**Dependence of the minimum direct gap of CuCl (wurtzite) on the biaxial strain in the (0001) plane**

The question here is which biaxial strain in the (0001) plane gives CuCl (wurtzite) a minimum direct gap of 0.576 eV, within 0.007 eV. It is answered by a series of PBEsol calculations in VASP. Calculations are available only at the settings -3, -1.5, 0, +1.5 and +3 %.

A first calculation at 0 % gives a value of 0.594 eV. Since the result is too high and its dependence on the setting is not yet known, a second calculation is made at +1.5 %, giving 0.561 eV. No setting satisfies the tolerance in this case. The results for 0 % and +1.5 %, which are neighbours among the available settings, bracket the target of 0.576 eV without either coming close enough. The best of them is +1.5 %, with 0.561 eV. On a straight line between the two results, the target corresponds to about +0.8 %.